We want the pressure at which Si5Ge2C3 (R3m) has a lattice parameter c of 49.82 Å, within 0.06 Å. The calculations for this are done with PBEsol in VASP. The available settings are 0, 2.5, 5 and 10 GPa, and runs can only be done at these values.

The first run, at 10 GPa, gives 49.26 Å. Our result is too low, so we need to move the setting. We know that pressure usually shortens the lattice parameters. That points us to 2.5 GPa, which gives 50.13 Å.

If we draw a straight line through the last two results, it hits the target at about 5.2 GPa. We run the nearest available setting, 5 GPa, and get 49.82 Å. We have hit the target of 49.82 Å closely enough, so no more runs are needed. In total the search took three runs.